The biaxial strain in the (0001) plane is varied until the net spin moment per atom of ScFe2 (P6_3/mmc), calculated with PBEsol in VASP 6.6.1, lies within 0.01 μB of 0.86 μB. The choice is limited to -1, 0, +1 and +2 %, since runs are possible only there.

The search starts at 0 %, which gives 0.81 μB. The value is too low. With one run the direction is unknown, so a second is made at +1 %, giving 0.83 μB. By a straight line through the last two points the target lies at about +2.5 %. The run at +2 %, nearest to it, gives 0.86 μB. That is close enough to 0.86 μB. The search needed three runs in all.

For reference, the runs are listed below in the order they were made.

| strain (%) | net moment per atom (μB) |
|---|---|
| 0 | 0.81 |
| 1 | 0.83 |
| 2 | 0.86 |